Among 13 crystals that contain gallium, one with a band gap of 1.13 eV, within 0.10 eV, was sought. Each candidate was calculated in turn with HSE06@PBE in GPAW. All crystal structures came from an earlier relaxation with PBE.

The table below gives the known mean atomic mass of each candidate.

| candidate | mean atomic mass (u) |
|---|---|
| Ga2InBN4 (P3m1) | 40 |
| Al2Ga6As7P (Cm) | 64 |
| GaNO4 (P3_221) | 25 |
| Al2GaIn3N6 (C2/m) | 46 |
| Al2Ga2InSb2As3 (Cm) | 78 |
| YMgGaO4 (I4mm) | 35 |
| CsRbGa2S4 (C2) | 61 |
| GaIn2P3 (Cc) | 65 |
| Ga3AsP2 (C222) | 58 |
| Ga5AsP4 (I-4) | 55 |
| AlGaSbAs (I2_12_12_1) | 73 |
| Al2Ga4As3P3 (Cm) | 54 |
| YGaN2 (I4_1/amd) | 47 |

For crystals that contain gallium, earlier results indicated that the band gap is mostly smaller where the mean atomic mass is higher. This was used to pick candidates.

The first candidate was GaNO4, with a band gap of 5.50 eV.

To bring the value down, a higher mean atomic mass was needed. AlGaSbAs, with a mean atomic mass of 73 u, came next and gave 1.18 eV.

This was the crystal that had been looked for, and the search ended after two runs.